Which of the crystals that contain yttrium has the wanted shear modulus?

We look for a crystal among 10 crystals that contain yttrium whose shear modulus is 76 GPa, within 2 GPa. The shear modulus is calculated with r2SCAN, using VASP 6.6.1, for one candidate after the other.

For each candidate we already have the volume per atom from previous calculations:

```
candidate          volume per atom (Å³)
YGaN2 (P3m1)                     14.846
Sr2YFeO6 (Fm-3m)                 13.008
YBi2ClO4 (P4/mmm)                16.746
YSc4N5 (I4/m)                    12.139
LaY3Se4 (Pm-3m)                  25.094
YSb (rock salt)                  29.960
Ba2YBiO6 (Fm-3m)                 15.957
YAs (rock salt)                  24.708
YAl (CsCl type)                  23.353
YSe (zinc blende)                32.377
```

For crystals that contain yttrium, a larger volume per atom has mostly gone together with a lower shear modulus in earlier results, and this helps us decide which candidate to try.

First, we calculate YAl. The result is 39 GPa. Too low. The next choice is Ba2YBiO6, with a smaller volume per atom of 15.957 Å³, and it yields 76 GPa. This crystal is the one we were looking for, so the search ends after two runs.